The search looked for a shear modulus of 31 GPa, within 3 GPa, among 14 crystals of four elements. Each candidate was calculated in turn in SevenNet at the SevenNet-0 level.

Earlier calculations had given the volume per atom for each candidate, listed in the table below.

| candidate | structure | volume per atom (Å³) |
|---|---|---|
| Si4GeSnO12 | C2 | 14.315 |
| Ga2CuPSe2 | I-4m2 | 21.928 |
| LiCoIrSi | F-43m | 11.556 |
| BiSb3Te4Se2 | Pm | 32.482 |
| Cd8Te4SeS3 | P3m1 | 31.596 |
| ZrGe2SnO8 | P2/m | 11.308 |
| LiMn6In3Sb3 | P-6m2 | 17.787 |
| AlGa3InSb5 | Imm2 | 31.366 |
| HfNbSi2O8 | I-4 | 9.848 |
| CaInAsO | P6_3mc | 22.178 |
| Rb2SrSnBr6 | P2_1/c | 39.367 |
| KTiSn2O6 | Amm2 | 19.821 |
| Al6Ga2SbP7 | Cm | 21.693 |
| LuYV2O8 | I-4 | 11.909 |

Earlier results for crystals of four elements showed that those with a larger volume per atom mostly had a lower shear modulus, and this guided the choice of candidates.

The calculation for ZrGe2SnO8, the starting candidate, gave 97 GPa.

To bring the value down, BiSb3Te4Se2 was calculated next, its volume per atom being 32.482 Å³ and thus larger. The result was 6 GPa.

The value lay below the target, so CaInAsO, with a smaller volume per atom (22.178 Å³), followed. It gave 22 GPa.

From the last two results, a straight line gave a volume per atom of about 16.382 Å³ for the target. LiMn6In3Sb3, at 17.787 Å³, was the nearest remaining crystal and gave 23 GPa.

Too low. The search moved to a smaller volume per atom and chose Si4GeSnO12, at 14.315 Å³, which gave 29 GPa.

The search ended here, since this was the crystal that had been sought.